Among 8 crystals that contain scandium, one is sought whose effective hole mass is 2.07 mₑ, within 0.06 mₑ. Each candidate is calculated in turn, using LDA in CP2K. These calculations start from structures relaxed with PBE. Earlier calculations give the band gap for every candidate. They are listed below.

| candidate | structure | band gap (eV) |
|---|---|---|
| Sc3AlGaN5 | R3m | 0.637 |
| Sc3Al2N5 | Immm | 0.426 |
| Sc5InN6 | C2/m | 0.568 |
| ScGa2InO6 | P-3m1 | 1.778 |
| ScGa2BP4 | Pm | 0.532 |
| Y3Sc2InN6 | Cm | 0.547 |
| Sc4Zr2TiO12 | R-3 | 2.954 |
| ScAlBi2O6 | R3 | 2.892 |

Earlier work on crystals that contain scandium gives a rule. A larger band gap mostly means a larger effective hole mass. The search follows this rule.

The search begins with Sc3Al2N5, which gives 0.40 mₑ. The result is too low. The next candidate is ScAlBi2O6, with a larger band gap of 2.892 eV. It gives 2.62 mₑ. The result is too high. The next candidate is ScGa2InO6, with a smaller band gap of 1.778 eV. It gives 2.11 mₑ. This crystal is the one sought. The search took three runs.